## Screening of crystals that contain carbon for a given volume per atom

Which of 15 crystals that contain carbon has a volume per atom of 10.059 Å³, within 0.600 Å³? Candidates are run in turn with r2SCAN+rVV10 in VASP 6.6.1.

The table below gives the mean atomic mass of every candidate, known in advance.

| candidate | structure | mean atomic mass (u) |
|---|---|---|
| SnC | P6_3/mmc | 65 |
| YCI | C2/m | 76 |
| Si5Ge2C5 | P3m1 | 29 |
| VC | rock salt | 31 |
| CrRuCN | P6_3mc | 45 |
| Si3GeC4 | Pmm2 | 26 |
| VBiC2 | R3m | 71 |
| Ti2Se2C | I4/mmm | 53 |
| AgCNO | Cm | 37 |
| Si4Ge4Sn3C3 | R3m | 57 |
| CaCdC2O6 | R-3 | 27 |
| SiC | P6_3mc | 20 |
| Ge3Sn2Pb4C3 | P3m1 | 110 |
| CaC2 | P-1 | 21 |
| CuAgC4N6 | Amm2 | 25 |

Among crystals that contain carbon, a higher mean atomic mass has mostly gone with a larger volume per atom in earlier results, and the search uses this to choose the next candidate.

First candidate: CaC2. Calculated volume per atom: 15.809 Å³. The value exceeds the target. Next is SiC, which has a lower mean atomic mass (20 u). Result: 10.294 Å³. This is the crystal that was looked for, and the search ends.